This workflow looks for the biaxial strain in the (001) plane that brings the minimum direct gap of AlInAg2Te4 (I-4) to 1.339 eV, allowing a deviation of 0.004 eV, and answers the question with HSE06@PBE calculations in GPAW. The geometries entering the workflow had already been relaxed using r2SCAN, not the method of the property calculations. No runs can be made between the listed settings, which are -1.6, -0.8, 0, +0.8 and +1.6 %.

The search begins at 0 %, where the calculation gives 1.389 eV. Because the result is too high and one run cannot tell which way to go, +1.6 % is tried as a second setting, giving 1.340 eV. This result lies within the tolerance around the target of 1.339 eV, so the search stops here after two runs.